Setting the mean nearest-neighbour distance of IrSn2 (fluorite) through the pressure

Target: a mean nearest-neighbour distance of 2.779 Å for IrSn2 (fluorite), within 0.002 Å. The setting varied is pressure, and each run is carried out with PBE in SIESTA. Runs are possible at 0, 1, 2 and 4 GPa and at no other setting.

Starting at 0 GPa gives a value of 2.797 Å. At this point the result is too high. It is known that pressure usually brings the atoms closer together, so the search moves to 1 GPa, obtaining 2.788 Å.

A straight line through the last two runs reaches the target at about 2.0 GPa. The nearest available setting is 2 GPa, which gives 2.780 Å. With this value inside the tolerance, the workflow finishes.

All runs from this workflow are summarised in the following table, in order of execution.

```
pressure (GPa)  mean nearest-neighbour distance (Å)
0                                             2.797
1                                             2.788
2                                             2.780
```